### Which biaxial strain in the (010) plane gives Si2GeN4 (Pm) the density we want?

The task is to find the biaxial strain in the (010) plane at which Si2GeN4 (Pm) has a density of 3.89 g/cm³, within 0.01 g/cm³. I use PBE in VASP for the calculations. For this exercise, runs are possible at -2.25, -1.5, -0.75 and 0 % only.

At −0.75 %, the first result is 3.94 g/cm³.

The value so far is too high. Since stretching a crystal usually lowers its density, I know which side to search on, and I try 0 % next. It gives 3.89 g/cm³.

The result lies within the tolerance, so I am done after two runs.